Calculations with PBE in SIESTA 5.4.2 were used to find the share of Bi replaced by Te that brings the lattice parameter a of NaLaMg4Bi4 (P2/m) to 7.6026 Å within 0.0100 Å. Within this data set, the setting takes the values 0, 6.25, 12.5 and 25 % only.

At 0 %, the first calculation yields 7.8071 Å. A value that is too high at the very end of the range leaves only the settings on one side to be tried, and the search accordingly moved to 6.25 %, where the result was 7.7874 Å. The target has not yet been reached in this direction. A run further on, at 12.5 %, gives 7.7296 Å. The last two results, connected by a straight line, meet the target at about 26.2 %. At 25 %, the closest available setting, the result is 7.5978 Å. This value lies within the tolerance of the target, and the search stops here.